Which of the crystals of space group P2_1/c has the wanted band gap

The question is which of the 8 crystals of space group P2_1/c reaches a band gap of 4.10 eV within 0.20 eV. Each candidate gets its own calculation with RPBE in VASP 6.6.1. The structures were relaxed with PBEsol before these calculations.

The mean atomic mass of each candidate is already known:

| candidate | mean atomic mass (u) |
|---|---|
| HfO2 | 70.2 |
| Ca2SiO4 | 24.6 |
| PtI2 | 149.6 |
| MgAlPO5 | 20.3 |
| YTaO4 | 55.6 |
| Ca2GeO4 | 31.0 |
| PdSeS | 72.5 |
| Ca2SnO4 | 37.6 |

Earlier results on crystals of space group P2_1/c give a trend. Where the mean atomic mass is higher, the band gap is mostly smaller. The choice of candidate follows it.

The first candidate is Ca2SiO4. Its band gap comes out at 5.16 eV.

The value is too high. So the next pick is YTaO4, whose mean atomic mass is higher, at 55.6 u. It gives 2.87 eV.

By a straight line through the last two results, the target lies near a mean atomic mass of 38.9 u. Ca2SnO4 comes closest among the rest (37.6 u) and gives 2.74 eV.

The rule of thumb fails for Ca2SnO4, since the result moved away from the target. More than the mean atomic mass plays a role. The search goes on. With the result below the target, we chose Ca2GeO4, which had a lower mean atomic mass at 31.0 u, and got 4.26 eV.

This crystal is the one sought. No further candidates need checking.